### Target electronic permittivity search in crystals that contain nitrogen

Which of 11 crystals that contain nitrogen has an electronic permittivity of 10.1, within 0.2? The electronic permittivity is calculated with PBEsol in VASP, one candidate at a time. Known values of the band gap, from earlier calculations, for each candidate:

```
candidate  structure  band gap (eV)
Li3N        P6_3/mmc           1.19
Si5PbN8        F-43m           2.27
HfSiGe4N8        R3m           1.89
InSiCN          P3m1           1.55
Ca2BrN          R-3m           2.31
AlNO4         P3_221           5.51
GeN2            Pa-3           2.39
SrCaNF           R3m           1.80
Y2ScInN4         R3m           0.77
Y2InN3          Immm           1.19
NaLiSi4N6         Cm           4.50
```

For crystals that contain nitrogen, a larger band gap has mostly gone with a lower electronic permittivity in earlier results. The choice is guided by that. The first candidate is Li3N, and its electronic permittivity comes out as 5.5. With the value too low, Y2ScInN4 is tried next for its smaller band gap of 0.77 eV. Result: 10.0. This is the crystal that was looked for. It meets 10.1, and the search needed two runs.